Calculations with r2SCAN in GPAW are used to find a suitable biaxial strain in its plane for MoSe2 (single layer). The target is a band gap of 1.267 eV. The tolerance is 0.020 eV. Runs are possible only at the following settings: -2, -1, 0, +1 and +2 %.

The search starts at 0 %. The result is 1.515 eV. This value is too high. A single run does not show which direction lowers it. A second run is therefore made at -2 %. It gives 1.704 eV. The linear estimate through the two latest points is +2.6 %. Rounded to an available setting, this is +2 %. The calculation there gives 1.275 eV. The result 1.275 eV at +2 % meets the target. In total, three runs were made.